Which share of Sn replaced by Ge gives HfSn3O8 (C2/m) a lattice parameter c of 4.596 Å, within 0.010 Å? We answer this with LDA calculations in VASP 6.6.1. The answer has to come from a fixed set of settings, because runs are possible only at 0, 33.3, 66.7 and 100 %.

Our first setting is 0 %. It gives 4.745 Å.

Our first choice is the setting at one end of the range, and the result is too high. Only one side is left to search. We continue with 66.7 %, which gives 4.598 Å. The result matches 4.596 Å within the tolerance, which ends the search.